For Si3Ge3N8 (P-6) I look for the biaxial strain in the (0001) plane at which the minimum direct gap comes to 3.44 eV, within 0.03 eV, using PBE calculations in CP2K. Runs are possible at -1.5, -0.75, 0, +0.75 and +1.5 %, and at no other settings.

I begin at 0 %, which gives 3.19 eV. That is too low, and a single run does not tell me which way to go, so I try −0.75 % next. This gives 3.34 eV.

A straight line through the last two runs reaches the target at about −1.25 %. The nearest setting available is −1.5 %, which gives 3.44 eV. This is close enough to the target of 3.44 eV, and the search ends after three runs.